The aim is to find the share of Si replaced by Ge for which Si2Sn (C2/m) has a volume per atom of 25.58 Å³, to within 0.10 Å³. Calculations with PET-OMAD-S, carried out in UPET, serve this purpose. Only the settings 0, 25, 50, 75 and 100 % are accessible to calculation.

The search begins at 75 %, where the result is 25.83 Å³. This value is too high, and a single run does not indicate in which direction to proceed. A second run is therefore made at 100 %, giving 26.51 Å³. Since the last change led away from the target, a setting on the other side, 25 %, is tried next. It gives 24.69 Å³. A linear estimate based on the last two results places the target near 62 %. The run is therefore made at 50 %, the closest available setting, and yields 25.25 Å³. No available setting reproduces the target of 25.58 Å³ within the tolerance. It lies between the results for the neighbouring settings 50 % and 75 %, of which 75 % comes closer, giving 25.83 Å³. A straight line through the two results reaches the target at approximately 64 %.